The mean nearest-neighbour distance of Ba2TiSnO6 (P4/mmm) is to be brought to 2.1555 Å, within 0.0010 Å, by varying the biaxial strain in the (001) plane. Each run is a PBEsol calculation in GPAW. Only the settings -1.2, 0, +1.2 and +2.4 % are available for runs.

A first run at +1.2 % yields 2.1738 Å. 0 % is chosen next, because the value is too high and stretching a crystal usually moves its atoms apart. It gives 2.1644 Å.

A linear estimate from the last two runs gives about -1.1 %. The next run uses the nearest setting, -1.2 %, and gives 2.1556 Å. That is within the tolerance. The search stops here, after three runs.